## The band gap of crystals of three elements: selection of a crystal with the wanted value

Which of 11 crystals of three elements has a band gap of 1.56 eV, within 0.20 eV? Candidates are calculated one after another with mBJ in VASP 6.6.1. The crystal structures were relaxed with PBEsol before these calculations. The following table gives the mean atomic mass of each candidate, known in advance.

```
candidate         structure  mean atomic mass (u)
PbZrO3     cubic perovskite                  69.3
SrTiO3                  R3m                  36.7
Zn3HgTe4                 Cm                 113.4
Zr3TiO8               P-43m                  37.5
Na4SnO4                 P-1                  30.5
ScInO3                  R3c                  41.6
Si2As2O              Cmc2_1                  44.4
ZnCd2Te3                 Cc                 112.2
AlNO4                P3_221                  17.5
Al2InF9              P4/mmm                  28.3
TaFeO4                I-4m2                  50.1
```

Among crystals of three elements, a higher mean atomic mass has mostly been found together with a smaller band gap in earlier calculations, and the search is guided accordingly. The search starts with Zr3TiO8, for which 4.34 eV is obtained. The result is too high. PbZrO3, whose mean atomic mass is higher at 69.3 u, follows and gives 3.49 eV. Since the value is too high, ZnCd2Te3 is calculated next for its higher mean atomic mass of 112.2 u. The result is 2.00 eV. Too high. A higher mean atomic mass is chosen next, that of Zn3HgTe4 (113.4 u), which yields 1.53 eV. This crystal is therefore the one that was sought, and the search ends.